# Finding among films with (100) faces that contain oxygen a crystal with a target ionisation energy

Out of 17 films with (100) faces that contain oxygen, the aim was to find one with an ionisation energy of 4.25 eV, allowing 0.20 eV. Candidates were calculated one after another with HSE06 in VASP. All crystal structures had been relaxed beforehand with r2SCAN.

Earlier calculations had given the band gap for every candidate. These values are collected in the following table.

\begin{tabular}{lrrr}
\hline
candidate & crystal structure & film & band gap (eV) \\
\hline
SrCaTi2O6(100) & I-42m & 8.1 Å & 3.913 \\
HfSiO4(100) & P-42\_1m & 9.0 Å & 6.380 \\
ScTaO4(100) & I-4m2 & 3.9 Å & 5.809 \\
HfNbO4(100) & P-42\_1m & 9.6 Å & 0.991 \\
ThSO(100) & P4/nmm & 5.9 Å & 3.506 \\
Sr2Ca2BiSbO(100) & I4mm & 4.8 Å & 0.979 \\
Sc2O3(100) & C2/m & 5.6 Å & 5.532 \\
Sr2ZrTiO6(100) & I4/m & 5.6 Å & 5.057 \\
MnSeO3(100) & Pnma & 6.0 Å & 3.828 \\
ThSiO4(100) & I4\_1/amd & 10.7 Å & 5.903 \\
ZrO2(100) & P4\_2/mnm & 9.7 Å & 5.578 \\
WO3(100) & P4/ncc & 7.9 Å & 3.464 \\
Zn2AgBO4(100) & I-42m & 9.5 Å & 2.142 \\
LaCuSeO(100) & P4/nmm & 8.0 Å & 2.352 \\
PbHBrO(100) & Pnma & 7.3 Å & 3.892 \\
CuBiSeO(100) & P4/nmm & 3.9 Å & 1.164 \\
TiGeO4(100) & I-4m2 & 5.6 Å & 3.851 \\
\hline
\end{tabular}

Earlier data on films with (100) faces that contain oxygen showed a larger band gap mostly paired with a higher ionisation energy. The next candidate was chosen with this in mind.

The search started with TiGeO4(100). Its ionisation energy was 7.85 eV. The last value exceeded the target, so Sr2Ca2BiSbO(100), with its smaller band gap of 0.979 eV, was calculated next, giving 3.26 eV. According to a straight line through the two latest points, the target corresponded to a band gap near 1.598 eV. We chose CuBiSeO(100), whose band gap of 1.164 eV came closest, and obtained 4.34 eV. With the value inside the tolerance around the target of 4.25 eV, this crystal was the answer, found after three runs.